Determination of the pressure that gives Au (fcc) the required change in volume per atom

The aim is to find the pressure at which the change in volume per atom of Au (fcc) reaches −6.9 %, within 0.3 %. This is determined by calculations with PBE+D3(BJ) in GPAW 26.7.0. Calculations are available only at the following settings: 4, 8, 12 and 16 GPa.

At 12 GPa, the starting point, the calculation returns −6.0 %. The value exceeds the target, but one run alone does not indicate the direction of change. A second calculation at 16 GPa gives −7.5 %. The workflow reports no setting within the tolerance. The target of −6.9 % falls between the results for the adjacent settings 12 GPa and 16 GPa. The smaller deviation occurs at 16 GPa, which gives −7.5 %, and a straight-line interpolation between the two results reaches the target at about 14.4 GPa.